Finding the pressure that gives Ru3Mo2 (P3m1) a set lattice parameter a

Task: find the pressure at which Ru3Mo2 (P3m1) has a lattice parameter a of 2.7100 Å ± 0.0020 Å, using r2SCAN in VASP. Only 0, 4, 8 and 12 GPa are available as settings for the runs.

A first calculation at 0 GPa yields 2.7454 Å.

So far the result is too high, and pressure usually shortens the lattice parameters. The search therefore moves to 8 GPa and obtains 2.7216 Å.

A linear estimate based on the last two runs gives about 11.9 GPa. The closest setting available is 12 GPa, with 2.7108 Å.

This meets the target: at 12 GPa the value is 2.7108 Å.